## Tuning the band gap of CdSe (wurtzite) by share of Se replaced by S

The task is to find the share of Se replaced by S at which the band gap of CdSe (wurtzite) reaches 0.750 eV, within 0.030 eV. This is determined by calculations with PBEsol in ABINIT 10.8.3. Only the settings 0, 25, 50, 75 and 100 % can be run.

The search starts at 75 %, with a result of 0.865 eV. The result exceeds the target. A second run at 25 %, needed to establish the direction, yields 0.613 eV. A linear estimate from the last two points puts the target near 52 %. The run at 50 %, the closest available setting, gives 0.746 eV. The result is within the tolerance, so no further runs are needed. Total: three runs.

For reference, the runs are tabulated below in the order in which they were carried out.

```
share replaced (%)  band gap (eV)
75                          0.865
25                          0.613
50                          0.746
```